At which strain along [010] under uniaxial stress does MnZnSb2O7 (C2) have a transverse strain of -0.48 %? A deviation of up to 0.05 % is accepted. The search uses PBE calculations run in VASP. The set of accessible settings is limited to -1.6, -0.8, +0.8 and +1.6 %.

Run 1: -0.8 %. Result: 0.24 %. Status: the value is too high. Known relation: a crystal that is stretched in one direction usually shrinks across it. Next setting: +1.6 %. Result: -0.50 %. This matches the target of -0.48 % closely enough. The search ends.